**Finding the pressure for a target mean nearest-neighbour distance in Si (diamond)**

This search concerns Si (diamond) and its mean nearest-neighbour distance. The target is 2.3187 Å, with a tolerance of 0.0020 Å. The setting to vary is the pressure, and the runs use PBE in CP2K. We can run calculations at the following settings only: 0, 1.5, 3, 4.5 and 6 GPa.

At 1.5 GPa, the first run gives 2.3530 Å. The current value is too high. From physics, pressure usually brings the atoms closer together. The search therefore moves to 4.5 GPa. This run gives 2.3300 Å. The last two runs define a straight line. That line meets the target at about 6.0 GPa. The next run is at the nearest available setting, 6 GPa, and gives 2.3196 Å. The result falls inside the tolerance. The search is complete.